The aim was to find the biaxial strain in the (001) plane for which the density of SnPb2SeS2 (I4/mmm) equals 7.19 g/cm³ within 0.02 g/cm³. All runs used PBEsol in Quantum ESPRESSO 7.5. Calculations are available only at the following settings: -0.75, 0, +0.75 and +1.5 %.

The first setting, +0.75 %, gives a value of 7.15 g/cm³. It is known that stretching a crystal usually lowers its density. As the value so far was too low, the search moved to -0.75 %, where the result was 7.35 g/cm³. Since the target falls between the values obtained at -0.75 % and +0.75 %, we chose 0 %, which lies between them. This yields 7.25 g/cm³. The search ends without a setting that meets the tolerance. The target of 7.19 g/cm³ falls between the results obtained at 0 % and +0.75 %, which are adjacent among the available settings. The nearest value, 7.15 g/cm³, belongs to +0.75 %. A straight line between the two results would reach the target at about +0.45 %.